Here's a search through 11 crystals that contain tungsten for a volume per atom of 22.8 Å³ (tolerance 0.2 Å³). Each volume per atom is a PBE+D3(BJ) calculation in VASP, done one candidate at a time.

These are the candidates, along with their mean atomic mass, which is already known:

| candidate | structure | mean atomic mass (u) |
|---|---|---|
| Ti2WMoTe3Se4S | Pm | 92 |
| ReWTe3Se | P3m1 | 139 |
| TiWTe2S2 | P-6m2 | 92 |
| W5Se4S6 | Cm | 95 |
| WMoSe2S2 | P3m1 | 84 |
| ReW3Se2S6 | Cm | 91 |
| TaWSe4 | P-3m1 | 113 |
| Nb2W2TeSe7 | Cm | 103 |
| W3MoTe4Se4 | Pmm2 | 123 |
| NbW3S8 | Cm | 75 |
| NbW3Se4S4 | Pm | 91 |

Earlier results for crystals that contain tungsten show that a higher mean atomic mass mostly goes with a larger volume per atom, so that's a useful guide for picking the next candidate.

First up: TaWSe4, with a volume per atom of 20.6 Å³. That's below the target. Next is ReWTe3Se, whose mean atomic mass is higher at 139 u, and it gives 22.7 Å³. This crystal fits 22.8 Å³, which means the search is over after two runs.